For YCrO3 (Pnma), the biaxial strain in the (001) plane is varied until the volume per atom equals 10.92 Å³ within 0.02 Å³. All runs use PBEsol in Quantum ESPRESSO. Calculations are possible at -1.5, 0, +1.5 and +3 % and at no other setting.

At 0 %, the first result is 10.75 Å³.

The value so far is too low. Since stretching a crystal usually gives it more volume, +1.5 % was run next. It gave 10.91 Å³.

With this, the target of 10.92 Å³ is matched within the tolerance. The search ends here.